We want to find the biaxial strain in the (0001) plane at which MgZnO2 (R-3m) has a mean nearest-neighbour distance of 2.135 Å, with a tolerance of 0.002 Å. To do this, we run PBEsol calculations in CP2K 2026.2 at several settings. Keep in mind that the search is limited to the settings -1.5, -0.75, 0, +0.75 and +1.5 %, because runs can only be carried out at these.

We begin at 0 % and obtain 2.128 Å. The result so far is too low. Since stretching a crystal usually moves its atoms apart, the next setting should lie on the side that corrects this, so we ran +0.75 %, which gave 2.136 Å. This meets the target within the tolerance, and the search stops here. All together, two runs were made.